The search looks among 12 crystals of four elements for one with an effective electron mass of 0.54 mₑ ± 0.01 mₑ. Candidates are calculated one by one with PBE+D3(BJ) in Quantum ESPRESSO. The structures had been relaxed with PBEsol before these calculations.

Earlier calculations already provide the minimum direct gap for each candidate. These values are:

```
candidate   structure  minimum direct gap (eV)
Al2GaSbP2        Imm2                    0.763
AlInCdO4          R3m                    1.174
In2SiGeO7          Cm                    2.588
MgCd3Se2S2       P3m1                    0.947
SiGe2SnO8          C2                    3.007
Al2GaP2N         Imm2                    0.829
Sr6SbPN2       P4/mmm                    0.338
MgZnCdO3         P3m1                    1.145
AlGa4In2P7       Imm2                    1.368
AlGaSbAs          R3m                    0.414
Al2CuAgSe4        I-4                    0.977
AlGaIn2O6          R3                    2.245
```

Earlier results show a trend for crystals of four elements. Those whose minimum direct gap is larger mostly have a larger effective electron mass, and this guides the selection. We start with Al2CuAgSe4: 0.12 mₑ. Since the value is below the target, the next candidate has a larger minimum direct gap: SiGe2SnO8 at 3.007 eV, giving 0.54 mₑ. The search therefore ends: this is the crystal sought.